# Finding the biaxial strain in the (001) plane that gives TaV2SbO10 (P4) the wanted minimum direct gap

At which biaxial strain in the (001) plane does the minimum direct gap of TaV2SbO10 (P4) come to 2.19 eV, within 0.01 eV? We answer this with PBEsol calculations in VASP 6.6.1. The settings we can compute are limited to -1.6, -0.8, 0, +0.8 and +1.6 %.

The first run, at 0 %, gives 2.17 eV. The value is too low. With a single run we cannot yet tell the direction, so the next run is at +0.8 %, which gives 2.12 eV. The last step went the wrong way, so we go to the other side, to -1.6 %. That gives 2.25 eV. Drawing a straight line through the last two results puts the target at about -0.49 %. We run at -0.8 %, the closest setting available, and get 2.22 eV. The search ends without a match. Results for -0.8 % and 0 %, two neighbouring settings, fall on either side of 2.19 eV, and neither is close enough. The nearest is 0 %, which gave 2.17 eV. Interpolating linearly between them gives about -0.32 % for the target.